At which biaxial strain in the (0001) plane does the band gap of GaInTeSe (R3m) reach 0.227 eV, within 0.030 eV? We answer this with RPBE+D3 calculations in GPAW 26.7.0. Only -2.4, -1.2, 0, +1.2 and +2.4 % are available as settings for the runs.

Our first run uses 0 % and returns 0.405 eV. The value is too high. With only one run we cannot tell the direction, so a second run at +1.2 % follows and gives 0.231 eV. The result falls within the tolerance, and we stop after two runs.